We have 11 crystals that contain magnesium, and we want the one whose band gap comes to 1.43 eV, give or take 0.10 eV. Each candidate gets its own PBE+U calculation in VASP. These calculations use structures that were relaxed with a different method, PBEsol. To guide the choice we have the mean atomic mass for all candidates, as listed here.

| candidate | mean atomic mass (u) |
|---|---|
| Mg5Hg2TeS6 (R3m) | 60.2 |
| CaMgSc4Se8 (F-43m) | 62.6 |
| LiMgHBr2 (P2/m) | 38.4 |
| Mg2SeSO8 (Amm2) | 24.0 |
| MgSc4ZnSe8 (F-43m) | 64.4 |
| Mg3ZnO4 (Pmmm) | 25.3 |
| RbMgHBr2 (Pmmm) | 54.1 |
| MgCr4CdSe8 (F-43m) | 69.7 |
| MgZn2O3 (Imm2) | 33.8 |
| MgAgHBr2 (P2/m) | 58.6 |
| MgPbSeS (P3m1) | 85.6 |

To choose the next candidate, we lean on earlier results for crystals that contain magnesium, which show that those with a higher mean atomic mass mostly have a smaller band gap.

Our first choice is LiMgHBr2, and we get 3.72 eV.

The result exceeds the target. The next choice, MgCr4CdSe8, has a higher mean atomic mass of 69.7 u and gives 0.66 eV.

If we draw a straight line through the last two points, the target sits near a mean atomic mass of 61.8 u. The nearest remaining candidate is CaMgSc4Se8, at 62.6 u, which gives 1.48 eV.

That matches the target of 1.43 eV, and we can stop after three runs.